The aim is to identify, among 12 crystals of space group P6_3/mmc, one with a maximum zone-centre phonon frequency without LO shift of 226.9 cm⁻¹ within 10.0 cm⁻¹, and to this end the candidates are calculated one at a time with HSE06 in the unnamed plane-wave code.

For each of the candidates, the mean nearest-neighbour distance is known from previous calculations, as summarised in the table that follows.

```json
[
  {"candidate": "Ta2Al3Rh", "mean nearest-neighbour distance (Å)": 2.6091},
  {"candidate": "MoN", "mean nearest-neighbour distance (Å)": 2.1376},
  {"candidate": "LiNbO2", "mean nearest-neighbour distance (Å)": 2.1140},
  {"candidate": "MoP", "mean nearest-neighbour distance (Å)": 2.4327},
  {"candidate": "MoAs", "mean nearest-neighbour distance (Å)": 2.5289},
  {"candidate": "Hf2GaC", "mean nearest-neighbour distance (Å)": 2.4358},
  {"candidate": "Ta2Al3Pt", "mean nearest-neighbour distance (Å)": 2.6257},
  {"candidate": "Nb2Al3Pt", "mean nearest-neighbour distance (Å)": 2.6144},
  {"candidate": "Ti2In", "mean nearest-neighbour distance (Å)": 2.7632},
  {"candidate": "Ru3Ge", "mean nearest-neighbour distance (Å)": 2.6105},
  {"candidate": "Nb2Al3Ni", "mean nearest-neighbour distance (Å)": 2.5604},
  {"candidate": "CaCuSb", "mean nearest-neighbour distance (Å)": 2.8188}
]
```

For crystals of space group P6_3/mmc, earlier results indicate that a larger mean nearest-neighbour distance mostly comes with a lower maximum zone-centre phonon frequency without LO shift. This relation is used to direct the search.

The first crystal calculated is Ru3Ge, which gives 267.6 cm⁻¹. Since this is too high, a crystal with a larger mean nearest-neighbour distance is taken next: Ta2Al3Pt, with a mean nearest-neighbour distance of 2.6257 Å, which gives 537.8 cm⁻¹. This result for Ta2Al3Pt departs from the expected trend and moves away from the target, a sign that other factors besides the mean nearest-neighbour distance play a part. The search is therefore continued. Because the value exceeds the target, CaCuSb is tried next, since its mean nearest-neighbour distance of 2.8188 Å is larger. It returns 225.7 cm⁻¹. The search therefore ends with this crystal, which matches the target of 226.9 cm⁻¹ after three runs.